### Search among sheets that contain tellurium for a target electron affinity

We search 10 sheets that contain tellurium for an electron affinity of 4.37 eV within 0.05 eV. The electron affinity of each candidate is calculated separately with HSE06 in VASP 6.6.1. The structures were not relaxed with the method used here but with PBE.

We list the band gap of the candidates in the table below. The values are taken from earlier calculations.

```
candidate,band gap (eV)
Hf3Te2SeS3,0.8
BiSb3Te6,1.1
Bi4Te3O3,1.0
Cu2Te4BrCl,1.8
Zn3GeTeSe2S,2.1
PtSnTe4,0.4
Hf3TeS5,0.8
AlGa5Te5Se,2.1
Zr4Te3SeS4,0.5
CuTe2Cl,1.8
```

Earlier results for sheets that contain tellurium show that those with a larger band gap mostly have a smaller electron affinity. This guides the choice among the candidates.

1. For Cu2Te4BrCl, the first candidate, the electron affinity is 4.17 eV.
2. This result is too low, so the next candidate should have a smaller band gap. It is BiSb3Te6, with a band gap of 1.1 eV, and gives 4.37 eV.

The crystal therefore meets the target. No further candidates were examined.